### Matching a wanted effective electron mass within crystals that contain phosphorus: a computational search

Using GPAW 26.7.0 with PBEsol+D3, we calculate the effective electron mass of 8 crystals that contain phosphorus, one at a time, until one reaches 0.17 mₑ within 0.02 mₑ. Before the calculations, the structures were relaxed using PBE. We start from the band gap of the candidates, as found in earlier calculations.

```
candidate	structure	band gap (eV)
Ga3PO7	R3m	3.007
SiP2O7	P6_3/m	5.829
AlIn2P3	I-4m2	1.060
Al2Ga2P3N	Pm	0.989
Al2Ga2P3N	Cm	0.929
AlGa2As2P	Imm2	0.928
CdHgPCl	Pmm2	0.841
Si2P2O	Cmc2_1	1.494
```

Among crystals that contain phosphorus, a larger band gap has mostly gone with a larger effective electron mass in earlier results. We use this to pick candidates.

We start with Al2Ga2P3N (Cm), which gives 0.20 mₑ. To bring the value down, the search moves to a smaller band gap and takes CdHgPCl (0.841 eV), which gives 0.17 mₑ. With this result the crystal meets the target of 0.17 mₑ, and we stop after two runs.